The question is which of 11 crystals of space group R3m that contain selenium has a formation energy of −0.7388 eV/atom, within 0.0200 eV/atom. We calculate the formation energy one candidate at a time with LDA in GPAW 26.7.0. Earlier calculations give the following mean nearest-neighbour distance for each candidate.

| candidate | mean nearest-neighbour distance (Å) |
|---|---|
| SnPbTeSe | 3.0132 |
| InSbTeSe2 | 2.7892 |
| MgZnSe2 | 2.4400 |
| BiSbSe3 | 2.8381 |
| GaSbTeSe2 | 2.7084 |
| Ga2TeSe | 2.4793 |
| MgPbTeSe | 2.8782 |
| AlSbTeSe2 | 2.7105 |
| MgPbSe2 | 2.6264 |
| MgHgSe2 | 2.5677 |
| MoSe2 | 2.5007 |

The choice is guided by earlier results for crystals of space group R3m that contain selenium, where a larger mean nearest-neighbour distance usually came with a higher formation energy. We start with BiSbSe3. Its formation energy is −0.3064 eV/atom. The result is above target, so a smaller mean nearest-neighbour distance is called for. MoSe2 has 2.5007 Å and comes out at −0.7350 eV/atom. The search is done, since this crystal is the match. Total: two runs.